This section determines the strain along [110] under uniaxial stress at which the volume per atom of SiC (zinc blende) reaches 10.573 Å³, within 0.010 Å³, using PW91 calculations in GPAW. Runs can be carried out at 0, +1, +2 and +3 %, and at no other setting.

At 0 %, the initial run gives 10.544 Å³.

It is known that stretching a crystal usually gives it more volume. As the result so far is too low, the search moves to +2 %, where the value is 10.690 Å³.

The target lies between the results at 0 % and +2 %, so the next run is made at +1 %, between them. It gives 10.618 Å³.

Between the neighbouring settings 0 % and +1 % the result passes the target of 10.573 Å³, yet neither value is within the tolerance. The best available approximation is 0 %, which gives 10.544 Å³. Linear interpolation places the target at roughly +0.4 %.